**Target mean nearest-neighbour distance for BaAlSi (P-6m2) and the biaxial strain in the (0001) plane that gets there**

Runs with r2SCAN in GPAW 26.7.0 are used to pin down the biaxial strain in the (0001) plane at which the mean nearest-neighbour distance of BaAlSi (P-6m2) equals 2.843 Å, to within 0.001 Å. The set-up allows -1.5, -1, -0.5 and 0 % only, so any answer has to come from one of these.

The first run, at 0 %, gives 2.862 Å. -1 % was chosen next because stretching a crystal usually moves its atoms apart and the last value was too high. It comes out at 2.843 Å. This meets the target of 2.843 Å to within the tolerance, and the search ends.